The search covers 12 crystals with the zinc-blende structure, and ends when a candidate with a band gap of 0.5 eV, within 0.1 eV, is found. Each PBEsol0 calculation is done in PySCF. All structures used here had previously been relaxed with PBE.

Known values of mean atomic mass for the candidates are as follows.

| candidate | mean atomic mass (u) |
|---|---|
| HgTe | 164 |
| InN | 64 |
| GeC | 42 |
| CdTe | 120 |
| AlSb | 74 |
| CdS | 72 |
| SiC | 20 |
| SiSn | 73 |
| GaSb | 96 |
| GaP | 50 |
| AlAs | 51 |
| AlN | 20 |

Earlier results for crystals with the zinc-blende structure show that those with a higher mean atomic mass mostly have a smaller band gap, which guides the choice of candidate. Starting with AlAs, the result is 2.7 eV. The value is above the target. The next candidate has a higher mean atomic mass: CdTe, at 120 u, which gives 1.8 eV. As the result is too high, the search moves to a higher mean atomic mass, choosing HgTe (164 u). This gives 0.5 eV. With this result the crystal sought has been found, and the search ends.